The volume per atom of La3In4Ge (I4/mcm) depends on the biaxial strain in the (110) plane, and the task is to find the setting at which it equals 28.851 Å³ within 0.020 Å³. All calculations use CHGNet 0.3.0 in the chgnet package. Only the settings -0.75, 0, +0.75 and +1.5 % are available for the runs.

The search begins at 0 %, where the result is 28.735 Å³. Stretching a crystal usually gives it more volume, as is known from physics. With the current value too low, this fixes the side on which the next setting lies, and +0.75 % was therefore run. Its result was 28.861 Å³.

This result lies close enough to the target, so no further runs are needed. A closer estimate follows from interpolating between the runs, which gives about +0.690 % for exactly 28.851 Å³.